**Matching a wanted maximum zone-centre vibration frequency in Al3InO6 (R3) by changing the share of Al replaced by Ga**

I search for the share of Al replaced by Ga that gives Al3InO6 (R3) a maximum zone-centre vibration frequency of 665.21 cm⁻¹, within 3.00 cm⁻¹. The runs use MACE-MPA-0 in MACE. The available runs cover 0, 33.3, 66.7 and 100 %, with nothing in between.

At 0 %, the first run comes out at 691.80 cm⁻¹. The first run was made at an extreme of the available settings, and the value obtained was too high. Only the settings on one side therefore remain, and 33.3 % is taken next. It gives 665.82 cm⁻¹. This meets the target 665.21 cm⁻¹ within the tolerance, so no further runs are needed.